To see where the mean nearest-neighbour distance of B2PN (P3m1) comes to 1.6763 Å within 0.0005 Å, I varied the pressure and calculated each case with PBE+D3(BJ) in VASP. I can't choose the setting freely. The runs can be done at 0, 1.5, 3 and 6 GPa and at no other values.

I started at 0 GPa and got 1.6865 Å. The value so far was too high. Since pressure usually brings the atoms closer together, I knew which side to go to, and the next run at 3 GPa gave 1.6813 Å. A straight line through the last two runs reaches the target at about 5.9 GPa. The nearest setting I could use was 6 GPa, and it gave 1.6761 Å. This is close enough to 1.6763 Å, and the search ended with that run.